Finding the share of Ni replaced by Co that gives NiH (rock salt) a target maximum atomic spin moment

This search asks at which share of Ni replaced by Co the maximum atomic spin moment of NiH (rock salt) reaches 1.02 μB, within 0.02 μB. PBEsol calculations in VASP answer it. The data set contains runs at 25, 50, 75 and 100 % only.

We start at 50 % and obtain 0.98 μB.

Too low, but one run leaves the direction unknown. We therefore run at 75 %, which yields 1.02 μB.

This value falls within the tolerance of the target, so the search ends here after two runs.